Reaching a set lattice thermal conductivity at 300 K in CaF2 (fluorite) by adjusting the strain along [001] under uniaxial stress

This section searches for the strain along [001] under uniaxial stress at which CaF2 (fluorite) has a lattice thermal conductivity at 300 K of 8.71 W/(m K), within 0.04 W/(m K). The runs use PBEsol in VASP. Results are available for 0, +0.5, +1 and +1.5 %, and nowhere in between.

The first run, at 0 %, gives 9.52 W/(m K). Starting from an end of the range produced a value that was too high, so all remaining candidates lie on one side. Next in line is +0.5 %, with a result of 9.29 W/(m K). The last two runs, joined by a straight line, point to about +1.76 %. The nearest setting available is +1.5 %, and it gives 8.69 W/(m K). With the target of 8.71 W/(m K) met within the tolerance, the search ends.